Searching crystals of two elements for a given density

The question is which of these 8 crystals of two elements has a density of 7.1 g/cm³, within 0.1 g/cm³. The density is calculated with PBE+D3(BJ) in the unnamed plane-wave code, one candidate at a time.

The table below gives the known mean atomic mass of each candidate.

```
candidate	mean atomic mass (u)
MgSb (rock salt)	73.0
In3As (P4mm)	104.8
TiC (rock salt)	29.9
SrO (rock salt)	51.8
Y2N (P4/mmm)	63.9
W2B (P4/nmm)	126.2
LiP2 (Cmce)	23.0
TaF3 (ReO3 type)	59.5
```

Earlier results for crystals of two elements show that those with a higher mean atomic mass mostly have a higher density. That guides the choice of the next candidate.

Starting with LiP2, the calculated density is 2.5 g/cm³. The last result lies below the target. Going to a higher mean atomic mass, the choice is TaF3 with 59.5 u, giving 5.7 g/cm³. A straight line through the last two results puts the target at a mean atomic mass of about 75.5 u. Of the remaining candidates, MgSb comes closest with 73.0 u, and it gives 4.9 g/cm³. This run on MgSb did not follow the expected trend, so the mean atomic mass is not the only thing that counts. The search continues. To bring the value up, the next candidate has a higher mean atomic mass: In3As (104.8 u). The result is 7.1 g/cm³. This is close enough to 7.1 g/cm³, and the search ends here after four runs.